The task is to find which of 12 crystals of two elements has a maximum instantaneous d-shell moment of 1.837 μB, within 0.080 μB. The maximum instantaneous d-shell moment is computed with PBEsol+DMFT in w2dynamics, one candidate at a time. Keep in mind that the geometries come from an earlier relaxation with r2SCAN. The calculations assume a paramagnet at 600 K. From earlier calculations, the maximum lasting d-shell moment of each candidate is already known:

\begin{tabular}{lr}
\hline
candidate & max. lasting moment of a d shell (μB) \\
\hline
VIr (P4/mmm) & 0.32 \\
MnIn2 (P4/mmm) & 3.11 \\
CoSn (P6/mmm) & 0.20 \\
V2C (CdI2 type) & 0.10 \\
Ni3Ge (Cu3Au type) & 0.08 \\
Mn3Si (Cu3Au type) & 2.37 \\
VMn3 (Cu3Au type) & 0.79 \\
Ta2Mo3 (I4/mmm) & 0.06 \\
W2Mo3 (I4/mmm) & 0.03 \\
CuS (zinc blende) & 0.03 \\
VPt (Pmma) & 0.49 \\
NbO2 (I4\_1/amd) & 0.04 \\
\hline
\end{tabular}

In earlier results for crystals of two elements, candidates with a larger maximum lasting d-shell moment mostly showed a larger maximum instantaneous d-shell moment. That trend guides the selection here. We start with Ta2Mo3. It gives 1.739 μB. To bring the value up toward the target, we try a larger maximum lasting d-shell moment. V2C, at 0.10 μB, gives 1.770 μB. This is close enough to the target, and the search among the candidates ends here after two runs.